Among 8 crystals of space group P-42m that contain nitrogen, we look for a band gap of 2.4 eV, within 0.1 eV. Calculations with PBE in CP2K 2026.2 handle one candidate at a time. For each candidate, the mean nearest-neighbour distance comes from earlier calculations. They are listed below.

| candidate | mean nearest-neighbour distance (Å) |
|---|---|
| YGa2InN4 | 2.07 |
| ScAl2BN4 | 1.78 |
| Y2GaInN4 | 2.12 |
| AlGa2SbN4 | 2.00 |
| ScAlGa2N4 | 1.96 |
| Y2ScAlN4 | 2.07 |
| AlGa2AsN4 | 1.97 |
| GaInB2N4 | 1.76 |

For crystals of space group P-42m that contain nitrogen, the mean nearest-neighbour distance and the band gap tend to move in opposite directions. Earlier results show that a larger mean nearest-neighbour distance mostly means a smaller band gap. The search follows that hint. Starting with Y2ScAlN4, we get 0.9 eV. The result falls short. We turn to a crystal with a smaller mean nearest-neighbour distance: ScAlGa2N4, at 1.96 Å. Its result is 2.4 eV. This crystal matches 2.4 eV closely enough. The search is over.